To find which of 9 crystals that contain gallium reaches a Debye temperature of 373.0 K within 9.0 K, the candidates are calculated one by one with PBEsol in VASP 6.6.1.

Earlier calculations give the mean nearest-neighbour distance of each candidate, as listed below.

| candidate | structure | mean nearest-neighbour distance (Å) |
|---|---|---|
| LaGaO3 | cubic perovskite | 2.093 |
| Ga3AlAs4 | P-4m2 | 2.454 |
| GaIn2N3 | Immm | 2.204 |
| VGaO4 | Cmcm | 1.752 |
| GaInCu2Se4 | I-4 | 2.423 |
| Y2ScGaN4 | R-3m | 2.277 |
| GaInBN3 | Imm2 | 1.834 |
| AlGa3SbP3 | P3m1 | 2.396 |
| AlGaS3 | Cc | 2.234 |

For crystals that contain gallium, earlier results indicate that a larger mean nearest-neighbour distance usually comes with a lower Debye temperature. The search uses this as a guide.

First, LaGaO3 is calculated, giving a Debye temperature of 563.4 K. The result is too high, so the next candidate should have a larger mean nearest-neighbour distance: Ga3AlAs4, at 2.454 Å, which gives 342.9 K. Drawing a straight line through the last two results places the target near a mean nearest-neighbour distance of 2.405 Å. The closest remaining candidate is AlGa3SbP3, with 2.396 Å, which yields 345.4 K. Too low a result points to a smaller mean nearest-neighbour distance, and Y2ScGaN4, at 2.277 Å, is calculated next, yielding 551.3 K. Taken together, the four runs narrow the expected mean nearest-neighbour distance of the wanted crystal to the range between 2.277 Å and 2.396 Å, with 373.0 K as the aim. None of the candidates not yet tried lies in that range, so the search stops here. The closest value obtained was 345.4 K, for AlGa3SbP3.